The aim is to find the pressure at which Ga3B2SbAs3N3 (P31m) has a lattice parameter a of 6.020 Å to within 0.006 Å, using PBEsol in VASP. The settings open to us are limited to 0, 1.5, 3 and 4.5 GPa.

Starting at 0 GPa, we obtain 6.034 Å.

Because pressure usually shortens the lattice parameters, a result that is too high calls for a move towards 1.5 GPa. That run gives 6.003 Å. 6.020 Å falls between the results for 0 GPa and 1.5 GPa, two adjacent settings, but neither result is within the tolerance, so no setting qualifies. The best is 0 GPa, with 6.034 Å. A straight line between them meets the target at roughly 0.7 GPa.